The question is which of 15 crystals that contain silicon has a band gap of 1.531 eV, within 0.300 eV. The band gap is calculated with G0W0@PBE in VASP 6.6.1, one candidate at a time. Before these calculations, the structures had been relaxed with a different method, PBEsol.

The table below gives the known mean atomic mass of each candidate.

```
candidate              mean atomic mass (u)
SiO2 (Cc)                              20.0
Si3GeSn2 (I-4m2)                       65.7
TiSiO4 (F-43m)                         23.3
Si2GeSnO8 (Immm)                       31.3
Zr3SiO8 (R-3m)                         35.8
ZnSiN2 (R-3m)                          30.4
TiSiO4 (I-4)                           23.3
HfPtSi (half-Heusler)                 133.9
Si3Ge (Imm2)                           39.2
ZnSiO3 (R-3)                           28.3
Si2Ge3Sn (I-4m2)                       65.5
Si2N2O (Cmc2_1)                        20.0
Cs2SiSe3 (C2/m)                        88.5
YNbSi2O8 (I-4)                         30.5
SnSiO4 (F-43m)                         35.1
```

A rule of thumb from earlier work on crystals that contain silicon: where the mean atomic mass is higher, the band gap is mostly smaller. This guides the choice here.

Starting with SnSiO4, the result is 6.087 eV. That is too high, so the next candidate should have a higher mean atomic mass: Cs2SiSe3, with 88.5 u. It gives 3.805 eV. Too high. A higher mean atomic mass should help, so HfPtSi is next, with a mean atomic mass of 133.9 u, and it gives 1.712 eV. So this crystal is the one, found after three runs.